Crystals of three elements with a given density

Which of 15 crystals of three elements has a density of 4.386 g/cm³, within 0.200 g/cm³? The density is calculated for one candidate at a time with r2SCAN in VASP 6.6.1. Known values of mean atomic mass for the candidates are as follows.

| candidate | mean atomic mass (u) |
|---|---|
| InBP2 (R3m) | 46.9 |
| ZrPdSi (half-Heusler) | 75.2 |
| CuPbSe2 (P4/mmm) | 107.2 |
| AlGaO3 (Cm) | 28.9 |
| TaNbAs2 (R-3m) | 105.9 |
| TlPd5As (P4/mmm) | 115.9 |
| Si4SnC (P3m1) | 40.5 |
| BaSnN3 (cubic perovskite) | 59.6 |
| KFeF3 (P4/mmm) | 30.4 |
| Mg3PbB (Pm-3m) | 58.2 |
| Si3Ge5Pb2 (C2) | 86.2 |
| Sn2SeS (P4/mmm) | 87.1 |
| ScInN2 (P4/nmm) | 46.9 |
| TaVS5 (P2_1/m) | 56.0 |
| In4BiP3 (P-43m) | 95.1 |

In earlier results for crystals of three elements, those with a higher mean atomic mass mostly showed a higher density. Candidates are chosen with this in mind.

1. Starting with Si3Ge5Pb2, the result is 5.780 g/cm³.
2. To lower the result, BaSnN3, with a lower mean atomic mass of 59.6 u, is calculated next: 6.404 g/cm³.
3. The result for BaSnN3 moved away from the target, against the rule of thumb, so mean atomic mass is not the only factor. To lower the result, KFeF3, with a lower mean atomic mass of 30.4 u, is calculated next: 3.688 g/cm³.
4. From the last two results, a linear estimate gives a mean atomic mass of about 37.9 u. The closest candidate left is Si4SnC (40.5 u), which gives 3.583 g/cm³.
5. Si4SnC moves the result away from the target, so more than mean atomic mass matters. To raise the result, InBP2, with a higher mean atomic mass of 46.9 u, is calculated next: 4.264 g/cm³.

The search ends with InBP2, whose value of 4.264 g/cm³ meets the target.